For MgHgPb2As4 (I-4) I look for the biaxial strain in the (001) plane at which the volume per atom comes to 30.14 Å³, within 0.02 Å³, using PBEsol calculations in SIESTA. For this question I work with the settings -0.5, 0, +0.5 and +1 % only, because those are the ones at which a run can be done.

My first calculation is at 0 %. It gives 30.04 Å³.
I have a value that is too low. Because stretching a crystal usually gives it more volume, the next setting to try is +0.5 %, and it yields 30.15 Å³.
The result lies within the tolerance of the target, so I am done after two runs.
Interpolated between the runs, the setting for exactly 30.14 Å³ comes to about +0.455 %.